Here it is shown how one of 11 crystals of the NiAs type can be found with a density within 0.3 g/cm³ of 6.6 g/cm³. Each calculation is made with PET-MAD-S 1.6 in UPET and covers a single candidate. Before the search is started, the mean atomic mass is known for every candidate, as shown below.

```
candidate  mean atomic mass (u)
GaS                        50.9
CdTe                      120.0
MgBi                      116.6
PdBi                      157.7
NiS                        45.4
ZnPt                      130.2
SnPb                      163.0
VC                         31.5
ZnTe                       96.5
AgAu                      152.4
GaSn                       94.2
```

For crystals of the NiAs type, the mean atomic mass and the density have mostly risen together in earlier results: a higher mean atomic mass went with a higher density. The next candidate is chosen on this basis. First, CdTe is calculated, and a value of 7.0 g/cm³ is found. The result lies above the target. For this reason MgBi is taken next, as its mean atomic mass is lower (116.6 u). A value of 7.0 g/cm³ is obtained. A lower mean atomic mass should bring the value down, so ZnTe is chosen, with 96.5 u. Its result is 6.7 g/cm³. The target, 6.6 g/cm³, is met within the tolerance, so the search ends with this crystal after three runs.